Goal: find the pressure at which KFe2S6 (Fd-3m) has a maximum atomic spin moment of 1.375 μB, give or take 0.040 μB. Method: PBE in GPAW 26.7.0. The runs are limited to the following settings: 0, 2, 4 and 8 GPa.

The first calculation, at 0 GPa, gives 1.740 μB.
The value from the first run is too high, and that run used the end setting of the range. So the only settings worth trying are on the opposite side. With 4 GPa the result is 1.451 μB.
Right direction, not far enough yet. Going on to 8 GPa gives 1.248 μB.
Between 4 GPa and 8 GPa there is no other setting, and the target of 1.375 μB sits between their results. Neither is within the tolerance. The nearer one is 4 GPa, giving 1.451 μB. Drawing a straight line between the two gives about 5.5 GPa for the target.